# The pressure at which Si4Ge4PbC (R3m) attains a specified lattice parameter c

The lattice parameter c of Si4Ge4PbC (R3m) is to be brought to 56.9991 Å, within 0.0700 Å, by adjusting the pressure. All runs use rev-vdW-DF2 in VASP. Calculations are available only at the following settings: 0, 2, 4 and 6 GPa.

Starting at 6 GPa, the value obtained is 55.5607 Å. At this stage the result is too low. It is known that pressure usually shortens the lattice parameters. The search therefore moves to 2 GPa, where the value is 56.3070 Å. A straight line through the last two runs reaches the target at about -1.7 GPa. The nearest available setting, 0 GPa, gives 56.9559 Å. This meets the target within the tolerance. The search concludes after three runs.